## Crystals of space group I4/mmm that contain carbon: search for a prescribed elastic constant C12

From a set of 10 crystals of space group I4/mmm that contain carbon, a crystal with an elastic constant C12 of 30 GPa is sought, with a tolerance of 7 GPa. The elastic constant C12 is computed for one candidate at a time using PET-OMAD-S in UPET.

The table below lists the previously calculated formation energy for each of the candidates.

```
candidate  formation energy (eV/atom)
HfTa3C4                       −0.7970
Ta3NbC4                       −0.6764
Hf2NbC3                       −0.9099
HfTi2C3                       −0.9043
Sc2PC2                        −0.5418
SrC2                           0.0854
Ti2VCN2                       −1.4663
ZrTa2C3                       −0.8007
CaC2                           0.0680
Zr2HfCN2                      −1.6862
```

Among crystals of space group I4/mmm that contain carbon, a higher formation energy has mostly been found together with a lower elastic constant C12 in earlier results, and the search is directed accordingly.

1. The search begins with HfTi2C3. Its elastic constant C12 is calculated to be 170 GPa.
2. Being above the target, this result points to a crystal with a higher formation energy. SrC2, whose formation energy is 0.0854 eV/atom, gives 30 GPa.

The value agrees with the target of 30 GPa within the tolerance, so this crystal is the one being looked for.